The task is to find, among 10 crystals that contain phosphorus, a crystal whose maximum zone-centre phonon frequency without LO shift is 535.8 cm⁻¹ to within 10.0 cm⁻¹. Each candidate is calculated separately using Quantum ESPRESSO with PBEsol.

Earlier calculations already provide the bulk modulus of each candidate. I list these values here.

```
candidate     structure  bulk modulus (GPa)
Al2PN             P-4m2              124.61
In4SbP3           P-43m               58.85
Al4P3N            P-43m              104.13
MgZn2P2           P-3m1               80.29
CaMg2AsP           P3m1               56.45
Al2BAsP2           Imm2               98.48
In3Sb2P            Imm2               49.41
Al2PN            Pmc2_1              127.88
Ir2P       antifluorite              306.41
In2SbP            P-4m2               52.73
```

Earlier results for crystals that contain phosphorus indicate that the maximum zone-centre phonon frequency without LO shift tends to be higher when the bulk modulus is higher, so I chose candidates with this in mind.

1. The first calculation, for In2SbP, gives 277.0 cm⁻¹.
2. Since the result is too low, I moved to Al2PN (Pmc2_1), whose bulk modulus is higher at 127.88 GPa. The result is 664.0 cm⁻¹.
3. From a linear estimate over the last two runs, the bulk modulus should be about 102.99 GPa. The closest remaining candidate is Al4P3N at 104.13 GPa, which gives 517.0 cm⁻¹.
4. The value is below the target. I therefore chose Al2PN (P-4m2), with its higher bulk modulus of 124.61 GPa, and got 531.4 cm⁻¹.

I therefore ended the search here, since this is the crystal I set out to find.